# Net spin moment per atom of KMnP (P4/nmm) as a function of thickness of a film with (100) faces

KMnP (P4/nmm): vary thickness of a film with (100) faces until the net spin moment per atom is 0.861 μB (tolerance 0.001 μB). Calculated with PBE using CP2K. Runs are available only at 3.8, 5.7, 7.6 and 9.5 Å.

The first calculation, at 9.5 Å, gives 0.808 μB.
Result of the first run is below the target. That run already sat at the limit of the range, so the search can only move one way. 7.6 Å gives 0.861 μB.
The result is close enough to 0.861 μB. Search ends.